**Which of the crystals of space group Cmm2 has the wanted formation energy**

Goal: which of 12 crystals of space group Cmm2 has a formation energy of -1.08 eV/atom, within 0.10 eV/atom? Formation energy calculated one candidate at a time, with PBEsol in VASP. Known mean atomic mass for each candidate:

| candidate | mean atomic mass (u) |
|---|---|
| In8Te3SeS4 | 94 |
| Si5GeSn2 | 56 |
| TaIr2RuO8 | 66 |
| Mg5Cd3S8 | 45 |
| Zn3CrAs2Cl2 | 59 |
| SiGe2SnO8 | 35 |
| TaW2Mo3 | 139 |
| Ba3Ti2SnO9 | 51 |
| TiNb2VO8 | 34 |
| NbIr2RuO8 | 59 |
| W2S3O3 | 64 |
| VIr2RuO8 | 55 |

We pick using a trend seen before in crystals of space group Cmm2. Those with a higher mean atomic mass mostly have a higher formation energy. The trend is not assumed beyond crystals of space group Cmm2.

Zn3CrAs2Cl2 first. Result: -0.27 eV/atom.

Too high. Next comes SiGe2SnO8, whose mean atomic mass is lower at 35 u. Its result is -1.98 eV/atom.

Too low a result points to a higher mean atomic mass, and Si5GeSn2, at 56 u, is calculated next, yielding 0.10 eV/atom.

Linear estimate for mean atomic mass: 44 u. Mg5Cd3S8 is closest among those left, with 45 u. Value -1.11 eV/atom.

This is the one. We stop here.